Calculations with CP2K, using LDA, are employed to determine the biaxial strain in the (001) plane at which the band gap of TiSi2O6 (C222) equals 4.19 eV to within 0.01 eV. Calculations are, however, available only at 0, +1, +2 and +3 %, so the answer must be drawn from these settings alone.

We begin at 0 %, which gives 4.25 eV. At the extreme setting tried first, the value came out too high. This leaves only the settings on one side of it, and of these +2 % is the next to be tried, yielding 4.19 eV. With the target met to within the tolerance, nothing further is required.